# Adjusting share of Hf replaced by Zr to reach a target volume per atom for Hf4Nb2C3N3 (Pm)

Search over share of Hf replaced by Zr for Hf4Nb2C3N3 (Pm): the volume per atom should come to 11.50 Å³ within 0.02 Å³. Calculations: PBEsol, VASP 6.6.1. Runs are limited to 0, 25, 50, 75 and 100 %.

Run 1 at 75 % yields 11.64 Å³. Too high. One run does not show which way to go, so a second run is made at 100 %: 11.72 Å³. The last two points put the target near 31 % on a straight line. Run at 25 %, the nearest available, gives 11.50 Å³. That lies close enough to the target of 11.50 Å³, and the search stops here after three runs.